Which of 13 crystals of space group P3m1 reaches a minimum direct gap of 3.34 eV, within 0.10 eV? To answer this, the minimum direct gap is computed with revTPSS in VASP for one candidate at a time. Structural relaxation was carried out earlier with PBEsol, and the relaxed structures served as input for these calculations.

The following table lists the known mean atomic mass of each candidate.

```
candidate   mean atomic mass (u)
MgCdTe2                       98
GeSn2Te2Se                   107
Ti3GeO8                       29
LaInO3                        60
MgCdSe2                       74
AlB2PN2                       18
HfSi2SnO8                     40
MgCdS2                        50
NaAsTeSe                      76
ZrSi3O8                       25
AlGaInAs3                     73
SnC                           65
NaPTeSe                       65
```

Among crystals of space group P3m1, earlier results show that those with a higher mean atomic mass mostly have a smaller minimum direct gap. This guides the choice of the next candidate. Beginning with GeSn2Te2Se, the workflow obtains a minimum direct gap of 0.22 eV. With the last result too low, MgCdS2 is chosen next for its lower mean atomic mass of 50 u. Its calculation gives 2.17 eV. This is too low, so the next candidate should have a lower mean atomic mass. The choice is Ti3GeO8, whose mean atomic mass is 29 u, and it gives 3.66 eV. The linear estimate from the last two results is a mean atomic mass of about 34 u. Among those left, HfSi2SnO8 lies closest (40 u) and gives 3.30 eV. The result matches the target of 3.34 eV within the tolerance, so the search stops with this crystal.